## Searching films that contain manganese for a target surface energy

The aim is to find, among 10 films that contain manganese, one with a surface energy of 2.4 J/m² to within 0.1 J/m². I compute the surface energy for one candidate at a time using MACE-MPA-0 in MACE.

Earlier calculations give the mean nearest-neighbour distance for each candidate, as summarised below.

| candidate | crystal structure | film | mean nearest-neighbour distance (Å) |
|---|---|---|---|
| MnCrTe2(11-20) | R3m | 4.4 Å | 2.71 |
| VMnBe(010) | Ama2 | 3.9 Å | 2.26 |
| MnFe2Si(110) | Heusler | 5.8 Å | 2.39 |
| ScVMnCo(110) | P4mm | 6.2 Å | 2.47 |
| VMnP2(010) | Pmn2_1 | 10.6 Å | 2.33 |
| Mn2CoNiP2(100) | Pmn2_1 | 6.8 Å | 2.26 |
| Mn2RuSi(110) | F-43m | 6.1 Å | 2.48 |
| MnP4(010) | P-1 | 21.7 Å | 2.20 |
| MnFeB2(100) | Pmn2_1 | 7.4 Å | 1.92 |
| CaMnSi(100) | P4/nmm | 5.9 Å | 2.55 |

Earlier results for films that contain manganese show that those with a larger mean nearest-neighbour distance mostly have a lower surface energy. I use this trend to guide the choice of the next candidate.

A first calculation for MnFeB2(100) yields 2.8 J/m². Too high. A crystal with a larger mean nearest-neighbour distance comes next, namely VMnBe(010) at 2.26 Å, which gives 2.5 J/m². The value agrees with 2.4 J/m² within the tolerance, so this crystal is the answer to the search.